## Searching among crystals that contain aluminium for a given band gap

There are 12 crystals that contain aluminium to choose from. We want one whose band gap is 3.9 eV, within 0.2 eV, and we calculate one candidate at a time with LAK in VASP. The crystal structures were relaxed beforehand with PBE, a different method from the one used for these values.

The mean atomic mass of every candidate is known beforehand and is shown below.

| candidate | structure | mean atomic mass (u) |
|---|---|---|
| TiAlCoPt | Pmmm | 82.22 |
| Al3GaIn2P6 | P31m | 47.18 |
| La2LuAl3O9 | Cmmm | 45.18 |
| YScAlN3 | P3m1 | 33.81 |
| Al2O3 | R-3 | 20.39 |
| AlGaIn2P4 | Fmm2 | 56.28 |
| AlGa5N6 | Cm | 38.30 |
| Al2Co2Pt | I4/mmm | 73.38 |
| MnAlNiAg | P4mm | 62.12 |
| AlCo | NiAs type | 42.96 |
| AlGa3O6 | R3 | 33.21 |
| NbAlCd2S6 | R3 | 53.71 |

In earlier results for crystals that contain aluminium, crystals with a higher mean atomic mass mostly show a smaller band gap. The choice of candidate follows this trend.

We begin with AlGaIn2P4. Its band gap comes out as 2.1 eV.

The result falls short of the target. So we look for a lower mean atomic mass and take AlGa5N6, with 38.30 u. Its result is 2.9 eV.

Too low. To bring the value up, we move to a lower mean atomic mass. The next candidate is AlGa3O6 with 33.21 u, and it gives 4.0 eV.

We are now within the tolerance, so this is the crystal the search was meant to find.